# Crystals that contain germanium with a prescribed density

Among 13 crystals that contain germanium, we look for one with a density of 8.80 g/cm³, to within 0.30 g/cm³. Candidates are calculated one after another with PBEsol in GPAW.

The following table lists the mean atomic mass of the candidates, which is known beforehand.

\begin{tabular}{lrr}
\hline
candidate & structure & mean atomic mass (u) \\
\hline
V4Ge5Sn & Imm2 & 68.56 \\
CoCuSiGe & Pm & 55.80 \\
Hf3Ge3N8 & R3 & 61.82 \\
Ti3AlGe & Pm-3m & 48.64 \\
YTaSiGe & Pmc2\_1 & 92.64 \\
MnNi2Ge & Heusler & 61.24 \\
IrRuSiGe & Pmn2\_1 & 98.50 \\
Ta2GeTe & Imm2 & 140.53 \\
Y4HfGe3O14 & R-3m & 44.36 \\
Ge3SnSe3S & Pmm2 & 75.70 \\
Ge3C5 & Cm & 34.74 \\
Si14GeSn & Cm & 36.53 \\
Ta3Ge & Pm-3n & 153.87 \\
\hline
\end{tabular}

Earlier results for crystals that contain germanium show that those with a higher mean atomic mass mostly have a higher density. This guides the choice of the next candidate.

The search begins with Ta2GeTe, which gives 12.31 g/cm³.

Too high. Next is a crystal with a lower mean atomic mass, namely IrRuSiGe (98.50 u), which gives 11.60 g/cm³.

Since the value exceeds the target, we move to a lower mean atomic mass and take V4Ge5Sn, whose mean atomic mass is 68.56 u. The result is 6.66 g/cm³.

Linear estimate: mean atomic mass about 81.53 u. Nearest remaining candidate: Ge3SnSe3S, 75.70 u. Result: 5.63 g/cm³.

Against expectation, Ge3SnSe3S moved the result away from the target. The mean atomic mass alone does not determine the outcome. The search goes on. Since the value is below the target, we move to a higher mean atomic mass and take YTaSiGe, whose mean atomic mass is 92.64 u. The result is 8.57 g/cm³.

The result is within the tolerance, so this is the crystal that was looked for.